### Matching a required maximum zone-centre phonon frequency without LO shift within crystals that contain oxygen

The maximum zone-centre phonon frequency without LO shift of 11 crystals that contain oxygen is calculated one candidate at a time, with rev-vdW-DF2 in CP2K 2026.2, until one reaches 273.11 cm⁻¹ within 10.00 cm⁻¹. Earlier calculations provide the volume per atom listed below for each candidate.

| candidate | structure | volume per atom (Å³) |
|---|---|---|
| RbLuO2 | R-3m | 18.6 |
| ZrHfO4 | I-4m2 | 14.2 |
| BaO | P6_3/mmc | 25.8 |
| WO3 | ReO3 type | 13.7 |
| Ca2SiO4 | I4/mmm | 10.8 |
| SiO2 | I4/mcm | 12.7 |
| TiGeO3 | R-3 | 14.2 |
| ZrHfO4 | P-4m2 | 11.1 |
| HfSnO4 | Cmmm | 12.6 |
| TiO2 | I4_1/amd | 11.5 |
| HfO2 | I4_1/amd | 13.8 |

Among crystals that contain oxygen, those with a larger volume per atom have mostly had a lower maximum zone-centre phonon frequency without LO shift in earlier results, and the search uses this.

1. Starting with TiGeO3 gives a maximum zone-centre phonon frequency without LO shift of 662.81 cm⁻¹.
2. The value lies above the target, so BaO is chosen for its larger volume per atom, 25.8 Å³. It yields 273.54 cm⁻¹.

That is close enough to the target, and this crystal is the one looked for.